## Which pressure gives Ti4O5 (I4/m) the wanted density

The goal is the pressure that brings the density of Ti4O5 (I4/m) to 5.186 g/cm³, with a tolerance of 0.010 g/cm³. The runs use PET-OMAD-S in UPET 0.3.1. The available runs cover 0, 3, 6 and 12 GPa and no other settings.

A first run at 0 GPa returns 5.107 g/cm³. Because pressure raises the density, a result that is too low points to 6 GPa as the next setting. That run gives 5.249 g/cm³. A straight line through the last two runs reaches the target at about 3.3 GPa. The nearest available setting is 3 GPa, which gives 5.179 g/cm³. That is within the tolerance, which ends the search after three runs.